Which of the 14 crystals that contain molybdenum has a basal-plane Drude plasma energy of 4.58 eV, to within 0.20 eV? Calculations with r2SCAN in VASP answer this, taking one candidate at a time.

Values of Fermi velocity for the candidates, from earlier calculations:

| candidate | structure | mean Fermi velocity (×10⁵ m/s) |
|---|---|---|
| CuMo | P4/mmm | 5.92 |
| AlMoN2 | P3m1 | 2.36 |
| VMoC2 | R3m | 3.51 |
| MoB2 | P6/mmm | 6.73 |
| TaMoC2 | R3m | 3.88 |
| Hf2Mo | I4/mmm | 3.63 |
| MoSiC2 | R3m | 3.19 |
| Al2Mo | P6/mmm | 4.04 |
| MoP | WC type | 6.42 |
| Nb2Mo | I4/mmm | 5.44 |
| TiMoC | P3m1 | 2.04 |
| TiMoC | R3m | 2.63 |
| Ru2Mo | I4/mmm | 4.40 |
| Pt2Mo | I4/mmm | 2.41 |

The choice is guided by earlier results for crystals that contain molybdenum, in which a higher Fermi velocity was mostly accompanied by a higher basal-plane Drude plasma energy.

Run 1: MoP, 5.18 eV. Since the value lies above the target, CuMo is chosen for its lower Fermi velocity of 5.92 ×10⁵ m/s. It yields 8.73 eV. For CuMo the value departs from the target against the expected trend. Factors other than the Fermi velocity evidently contribute, and the search proceeds. Since the value lies above the target, MoSiC2 is chosen for its lower Fermi velocity of 3.19 ×10⁵ m/s. It yields 3.41 eV. A linear estimate gives about 3.79 ×10⁵ m/s for the Fermi velocity required. Among the candidates not yet calculated, TaMoC2 is closest at 3.88 ×10⁵ m/s. Its result is 4.54 eV. This crystal is the one sought, and the search ends after four runs.